**Minimum direct gap among crystals that contain iodine**

Which of 8 crystals that contain iodine has a minimum direct gap of 3.849 eV, within 0.100 eV? Candidates are calculated one after another with PW91 in GPAW 26.7.0.

Below, the volume per atom of each candidate is given as found in earlier calculations.

```
candidate  structure  volume per atom (Å³)
RbI        CsCl type                  44.9
Cs4I3Br        Im-3m                  48.6
TlI        CsCl type                  38.7
LiNiIO6         P312                  11.6
Cs2SnI6        Fm-3m                  48.1
NaI        rock salt                  34.7
KI         CsCl type                  40.6
CsI        CsCl type                  50.5
```

In earlier results for crystals that contain iodine, crystals whose volume per atom is larger mostly had a larger minimum direct gap. The search follows this rule within the family. The search opens with LiNiIO6, whose minimum direct gap comes out as 1.227 eV. The value is below the target. A candidate with a larger volume per atom, NaI at 34.7 Å³, gives 3.600 eV. On a straight line through the previous two results, the target falls at a volume per atom of about 37.1 Å³. Next is TlI (38.7 Å³), giving 2.029 eV. With TlI, the result moves the wrong way, which shows that volume per atom alone does not decide the outcome. Since the result falls short of the target, CsI follows, its volume per atom being larger at 50.5 Å³. The result is 3.801 eV. That value meets the target of 3.849 eV, so this crystal is the one looked for.